Data for crystals of space group R3m: locating a given maximum zone-centre phonon frequency without LO shift

The aim is to find which of 8 crystals of space group R3m has a maximum zone-centre phonon frequency without LO shift of 533 cm⁻¹, to within 10 cm⁻¹. The maximum zone-centre phonon frequency without LO shift is calculated with rVV10 in the unnamed plane-wave code, one candidate at a time. For each candidate, the mean nearest-neighbour distance is already known from previous calculations and is tabulated below.

```
candidate    mean nearest-neighbour distance (Å)
MoSe2                                      2.569
MoO2                                       2.055
MoS2                                       2.435
MoTe2                                      2.765
SnSb2Te2Se2                                2.983
TaS2                                       2.499
BiSbTeSe2                                  2.966
ZnSnTeSe                                   2.732
```

Earlier results for crystals of space group R3m show that those with a larger mean nearest-neighbour distance mostly have a lower maximum zone-centre phonon frequency without LO shift. This trend, which holds for crystals of space group R3m, guides the choice of candidates.

1. First, BiSbTeSe2 is calculated, giving a maximum zone-centre phonon frequency without LO shift of 169 cm⁻¹.
2. Too low, so the search moves to a smaller mean nearest-neighbour distance. MoS2, at 2.435 Å, yields 441 cm⁻¹.
3. The value is too low. A crystal with a smaller mean nearest-neighbour distance is taken next, MoO2 (2.055 Å), and gives 690 cm⁻¹.

The search was closed after three runs without a match. On the results so far and the rule guiding the search, the crystal sought should have a mean nearest-neighbour distance between 2.055 Å and 2.435 Å, yet none of the untried candidates falls within that interval. The closest value found was that of MoS2, at 441 cm⁻¹.